Finding the pressure at which Ta (bcc) reaches a given density

A value of the pressure is looked for at which the density of Ta (bcc) lies within 0.1 g/cm³ of 17.1 g/cm³. The calculations are done in the chgnet package with CHGNet 0.3.0. For this question, the settings at which runs can be carried out are 0, 5, 10 and 20 GPa, and no others.

To begin with, a calculation is made at 0 GPa. It gives 16.4 g/cm³. A value that is too low has been obtained. As pressure raises the density, the next run is made at 10 GPa. This run yields 17.1 g/cm³. The difference from the target, 17.1 g/cm³, is now within the tolerance, so the search can be ended.